## Finding the strain along [0001] under uniaxial stress that gives SiGe (P-3m1) a target mean nearest-neighbour distance

The aim of this search is to find the strain along [0001] under uniaxial stress at which the mean nearest-neighbour distance of SiGe (P-3m1) reaches 2.3677 Å, within 0.0020 Å. Each run is a PBEsol calculation in GPAW. The set of settings for which runs can be carried out is fixed to -4.5, -3, -1.5 and 0 %.

The first run, at 0 %, gives 2.3873 Å. A result that is too high can be corrected with a known relation, namely that stretching a crystal usually moves its atoms apart. Following it, the search continues at −1.5 %, which gives 2.3794 Å. This is closer, but the target has not yet been reached. The next run continues in the same direction, at −3 %, and gives 2.3665 Å. This value matches 2.3677 Å within the tolerance, which ends the search.